Sought is the pressure at which ZrVN2 (R-3m) has a mean nearest-neighbour distance of 2.148 Å (within 0.001 Å). Calculations with r2SCAN in VASP are used for this. Runs may be carried out at 0, 2, 4, 6 and 8 GPa, and at no other settings.

The search is started at 6 GPa, where 2.143 Å results. It is known that pressure usually brings the atoms closer together. With the current value too low, the search was therefore moved to 4 GPa, which gave 2.148 Å. The target of 2.148 Å is reached within the tolerance. No further settings were tried.